The aim is to determine at which biaxial strain in the (11-20) plane the density of LiO (P6_3/mmc) reaches 2.42 g/cm³, within 0.01 g/cm³. This is addressed with calculations at the PBEsol level in VASP. Calculations are available only at -1, 0, +1 and +2 %.

The search begins at 0 %, where the result is 2.38 g/cm³. Stretching a crystal usually lowers its density, as is known. As the value so far is too low, the search continues with -1 %, which produces 2.42 g/cm³. With this result inside the tolerance, the search is complete after two runs.